Among 13 films that contain nickel, one with a maximum atomic spin moment of 1.9 μB, within 0.1 μB, was sought. Candidates were calculated one after another with PBEsol in Quantum ESPRESSO 7.5. The calculations used structures relaxed beforehand with PBE. Values of density of states near the Fermi level for all candidates were available from earlier calculations and are tabulated below.

| candidate | crystal structure | film | DOS within 0.2 eV of the Fermi level (states/eV per atom) |
|---|---|---|---|
| LiMnNi(110) | – | 8 Å, Li at the surface | 0.709 |
| MnFeNi(110) | – | 8 Å, Fe at the surface | 1.100 |
| NiPdPt2(110) | Pmmm | 8.9 Å | 1.743 |
| Fe2Ni2W(0001) | – | 8 Å, W at the surface | 1.180 |
| Fe3Ni2(0001) | – | 8 Å, Fe at the surface | 1.398 |
| Fe2NiW2(001) | – | 7 Å, W at the surface | 1.506 |
| Fe4Ni(001) | I4/mmm | 21.3 Å | 1.004 |
| MnNi2(110) | – | 8 Å, Ni at the surface | 1.139 |
| Mn2Fe2Ni(001) | – | 7 Å, Mn at the surface | 2.018 |
| Ni2Pd(111) | – | 12 Å, Pd at the surface | 1.516 |
| FeNi(101) | – | 8 Å, Fe at the surface | 0.924 |
| NiPt(110) | – | 8 Å, Pt at the surface | 1.657 |
| Fe3Ni5Ru2(101) | – | 10 Å, Ru at the surface | 1.089 |

For films that contain nickel, earlier results indicated that the maximum atomic spin moment was mostly smaller when the density of states near the Fermi level was higher. Candidates were picked on that basis. For NiPdPt2(110), the first candidate, the result was 0.9 μB. The result lay below the target. The next candidate, Fe3Ni2(0001), had a lower density of states near the Fermi level (1.398 states/eV per atom) and gave 3.0 μB. A straight line through the two latest results set the target near a density of states near the Fermi level of 1.579 states/eV per atom, so Ni2Pd(111), at 1.516 states/eV per atom, was calculated next. It gave 0.8 μB. A straight line through the last two results put the target at a density of states near the Fermi level of about 1.457 states/eV per atom. Of the remaining candidates, Fe2NiW2(001) came nearest (1.506 states/eV per atom) and gave 1.9 μB. It matched 1.9 μB within the tolerance, which identified it as the crystal looked for. The search took four runs.